Find the biaxial strain in the (10-10) plane at which Sc (hcp) has a Fermi velocity of 2.328 ×10⁵ m/s, within 0.008 ×10⁵ m/s. The runs use PBEsol in the unnamed code. The search is restricted to 0, +0.75, +1.5 and +2.25 %, since no other settings can be run.

Run 1, at 0 %, gives 2.437 ×10⁵ m/s. Too high already at the end setting: this leaves only the settings on one side. Trying +0.75 % next gives 2.383 ×10⁵ m/s.

A straight line through the last two runs reaches the target at about +1.51 %. The nearest available setting is +1.5 %, which gives 2.329 ×10⁵ m/s. This lies within the tolerance, so the search ends after three runs.